A screen of films that contain germanium by electron affinity

In this part we want to find which of 9 films that contain germanium has an electron affinity of 3.4 eV, within 0.1 eV. The electron affinity is calculated for one candidate at a time with PBE in the unnamed code. Here are the band gaps of all the candidates, as found in earlier calculations.

| candidate | crystal structure | film | band gap (eV) |
|---|---|---|---|
| SiGeO4(001) | P2_1/c | 9.4 Å | 2.642 |
| Ga2SiGeO7(010) | Cm | 4.1 Å | 0.586 |
| Si3Ge(100) | C2 | 6.7 Å, H-capped | 0.606 |
| Al8SiGeC4(11-20) | – | 7 Å, Ge at the surface | 0.275 |
| Ge2Sn(11-20) | P-3m1 | 6.4 Å, H-capped | 0.844 |
| GeSnSb2Te5(010) | Cm | 6.2 Å | 0.807 |
| NaGe2N3(110) | Cmc2_1 | 15.1 Å | 1.940 |
| Si2GeSn(11-20) | P3m1 | 6.1 Å, H-capped | 1.816 |
| GeSn4C3(11-20) | P3m1 | 7.5 Å | 0.340 |

For films that contain germanium, a larger band gap usually goes along with a smaller electron affinity, based on earlier results. This helped us choose the next candidate.

The first candidate is GeSn4C3(11-20), and its electron affinity comes out as 4.2 eV. Since this is too high, the next candidate should have a larger band gap. We chose Ge2Sn(11-20) (0.844 eV) and got 3.8 eV. The value is above the target, so we picked NaGe2N3(110), which has a larger band gap (1.940 eV). Its result is 2.7 eV. Since this is too low, the next candidate should have a smaller band gap. We chose Si2GeSn(11-20) (1.816 eV) and got 3.2 eV. That is where we had to stop. Our results and the search rule point to a band gap somewhere between 0.844 eV and 1.816 eV, and none of the candidates left on the list sits in that range. Si2GeSn(11-20) came closest, with 3.2 eV.